Calculations with PET-OMat-S in UPET are used to find out which pressure brings the volume per atom of La2MnAlO6 (P4/mmm) to 10.98 Å³, to within 0.03 Å³. No settings other than 0, 2.5, 5 and 10 GPa can be used in the calculations.

Starting at 0 GPa, the calculated value is 11.64 Å³. At this stage the value is too high. Since pressure lowers the volume per atom, the search moved to 2.5 GPa, and the calculation there gave 11.46 Å³.

A straight line through the last two runs reaches the target at about 9.2 GPa. The nearest setting available is 10 GPa, which gives 11.00 Å³. With this value inside the tolerance, the search is finished.

The table below lists all the runs described above, in the order in which they were made.

| pressure (GPa) | volume per atom (Å³) |
|---|---|
| 0 | 11.64 |
| 2.5 | 11.46 |
| 10 | 11.00 |